Suppose we need a crystal with a minimum direct gap of 2.52 eV, within 0.10 eV, from a set of 17 crystals of four elements. Calculations with PW91 in GPAW are done for one candidate after another. The geometries used here come from an earlier relaxation with PBE.

The candidates and their known mean atomic mass are these:

```
candidate           mean atomic mass (u)
BaLi2SnSe4 (I-42m)                  73.2
NaLiNb2O6 (R3)                      31.2
Li16Ta2N8O (R-3)                    22.3
TiGe2SnO6 (Amm2)                    40.8
TaNbV2O10 (Pm)                      38.3
TiSnPb2O6 (Pmm2)                    67.7
Li2TaSbO6 (P4/m)                    41.3
MgZn2CdTe4 (Pmm2)                   97.2
MgZn3Se2S2 (P3m1)                   55.3
Sc5AlIn2N8 (P3m1)                   37.1
Ge2SnTe2Se (P3m1)                   99.7
SiGeSn2O8 (R3m)                     38.8
SnPb5Se2S4 (C2/m)                  120.1
HfSnPb2O6 (R3m)                     80.8
ScAlBi2O6 (P4/mmm)                  58.6
MgZn2CdO4 (Pm)                      41.4
MgZn2CdO4 (Amm2)                    41.4
```

Earlier results help here. Among crystals of four elements, those whose mean atomic mass is higher mostly have a minimum direct gap that is smaller, and this guides the choice.

The first candidate is BaLi2SnSe4, and its minimum direct gap comes out as 1.59 eV. The result is too low. Following the rule of thumb, we pick MgZn2CdO4 (Pm), which has a lower mean atomic mass of 41.4 u, and obtain 0.83 eV. The result for MgZn2CdO4 (Pm) moved away from the target, against the rule of thumb, so the mean atomic mass is evidently not all that matters. Being below the target, this points to a lower mean atomic mass, so we try Li16Ta2N8O at 22.3 u. It yields 3.53 eV. Joining the two most recent results by a straight line, the target should lie at a mean atomic mass of roughly 29.4 u. We therefore try NaLiNb2O6 (31.2 u) and obtain 3.26 eV. The result is too high. Following the rule of thumb, we pick Li2TaSbO6, which has a higher mean atomic mass of 41.3 u, and obtain 2.48 eV. This is the crystal we wanted, and the search ended after five runs.